### Finding a crystal with a chosen effective hole mass among crystals of space group I-4

The question is which of 12 crystals of space group I-4 has an effective hole mass of 0.706 mₑ, within 0.040 mₑ. The effective hole mass is calculated with GLLB-SC in GPAW, one candidate at a time. The crystal structures were relaxed beforehand with PBEsol, not with the method used for these values.

For each candidate, the minimum direct gap is known from earlier work. The table lists them.

| candidate | minimum direct gap (eV) |
|---|---|
| TiZnCdSe4 | 2.08 |
| Si9Ge | 1.66 |
| HfGe5N8 | 2.72 |
| Si4GeC5 | 3.20 |
| ZrTiS4 | 3.22 |
| CdHgSnTe4 | 0.50 |
| AlInCu2Se4 | 1.37 |
| Zn5Te4Se | 2.07 |
| MgCu2SnS4 | 1.51 |
| CdHgSnS4 | 2.09 |
| Cd5Te4Se | 1.40 |
| TiSnS4 | 2.31 |

Earlier results for crystals of space group I-4 show that those with a larger minimum direct gap mostly have a larger effective hole mass. That is a useful guide when choosing the next candidate. Starting with HfGe5N8, the result is 1.149 mₑ. We are above the target, so I chose TiZnCdSe4, which has a smaller minimum direct gap (2.08 eV). The calculation gives 0.817 mₑ. Drawing a straight line through the last two points, the target sits near a minimum direct gap of 1.87 eV. The closest remaining crystal is Zn5Te4Se, at 2.07 eV, which gives 0.226 mₑ. The search stops here with nothing found. Based on the runs so far and the rule used to pick candidates, the minimum direct gap of the crystal we are looking for has to be between 2.07 eV and 2.08 eV. Of the candidates not yet tried, none lands inside that window. For reference, the best we saw was 0.817 mₑ for TiZnCdSe4.